**A search of films with (110) faces by ionisation energy**

The goal is to find which of 12 films with (110) faces has an ionisation energy of 4.899 eV, within 0.100 eV. The ionisation energy is calculated with PBE in GPAW with local orbitals, one candidate at a time. Earlier calculations give the band gap for every candidate. We collect them in the following table.

\begin{tabular}{lrrr}
\hline
candidate & crystal structure & film & band gap (eV) \\
\hline
SiO2(110) & I-4 & 12.5 Å & 4.2 \\
InAs(110) & zinc blende & 10.9 Å & 0.6 \\
InCuSe2(110) & I-42d & 6.2 Å & 0.9 \\
CuSe2(110) & Pa-3 & 4.4 Å & 0.3 \\
MgSnAs2(110) & I-42d & 4.3 Å & 1.3 \\
NbNO(110) & I4\_1md & 4.2 Å & 0.9 \\
K2SiHF5(110) & – & 12 Å, H at the surface & 4.6 \\
TlBi(110) & zinc blende & 5.0 Å & 0.5 \\
SnC(110) & zinc blende & 7.2 Å, H-capped & 2.2 \\
BaCaCl4(110) & – & 10 Å, Ca at the surface & 4.3 \\
ScPO4(110) & I4\_1/amd & 4.7 Å & 3.9 \\
GePb(110) & zinc blende & 4.5 Å & 0.4 \\
\hline
\end{tabular}

The choice of candidate follows earlier results. For films with (110) faces, the band gap and the ionisation energy mostly rise together.

The search begins with InAs(110). Its ionisation energy is 4.755 eV.

The value lies below the target. A crystal with a larger band gap is therefore next. This is InCuSe2(110), at 0.9 eV. The result is 4.962 eV.

This crystal meets the target. No further candidates need to be checked.